A uniaxial stress of -1.349 GPa, within 0.300 GPa, is targeted for LiH (rock salt) by varying the strain along [110] under uniaxial stress. All runs were made in ABINIT with PBE. It should be kept in mind that calculations are possible at -3, -1.5, +1.5 and +3 % and at no other settings.

Starting at -3 %, the result is -3.095 GPa. The value so far is too low. Since more stretching needs more tensile stress, the next run uses +1.5 %, which gives 1.354 GPa. From a straight line through the two most recent results, the target should be met near -1.2 %. The run was made at -1.5 %, the nearest possible setting, giving -1.484 GPa. This falls within the tolerance, so the search is complete after three runs.